The question is which pressure gives Ge2TeSe (P4/mmm) a lattice parameter a of 4.0937 Å, with a tolerance of 0.0020 Å. r2SCAN calculations in VASP settle it. Runs are restricted to 0, 0.5, 1, 1.5 and 2 GPa, and the search is confined to these settings.

A first run at 2 GPa yields 4.0607 Å.
It is known that pressure usually shortens the lattice parameters. Because the current value is too low, the next run used 1.5 GPa and obtained 4.0709 Å.
The last two runs, joined by a straight line, point to about 0.38 GPa. At 0.5 GPa, the nearest available setting, the result is 4.0937 Å.
That result is within the tolerance, and the search stops after three runs.